To identify a crystal with a density of states near the Fermi level of 0.85 states/eV per atom (tolerance 0.02 states/eV per atom) among 9 crystals of space group Ima2, PBEsol calculations were run in the unnamed plane-wave code for one candidate at a time. The table below lists the mean atomic mass, known in advance for each candidate.

\begin{tabular}{lr}
\hline
candidate & mean atomic mass (u) \\
\hline
CoPtB & 88.27 \\
HfNbSi & 99.83 \\
HfWSi & 130.14 \\
CoPdB & 58.72 \\
TiCoMo & 67.58 \\
CoNiB & 42.81 \\
HfTaSi & 129.17 \\
ZrTaSi & 100.09 \\
FeNiB & 41.78 \\
\hline
\end{tabular}

Earlier results for crystals of space group Ima2 showed that those with a higher mean atomic mass mostly had a lower density of states near the Fermi level. This guided the choice of candidates.

A first calculation for TiCoMo yielded a density of states near the Fermi level of 1.03 states/eV per atom. As the last result was too high, the search moved to a higher mean atomic mass and took HfNbSi (99.83 u), giving 0.58 states/eV per atom. According to a linear estimate, the target corresponded to a mean atomic mass of about 80.48 u. The next candidate was CoPtB (88.27 u), which gave 0.86 states/eV per atom. This crystal was therefore the one sought, and the search ended.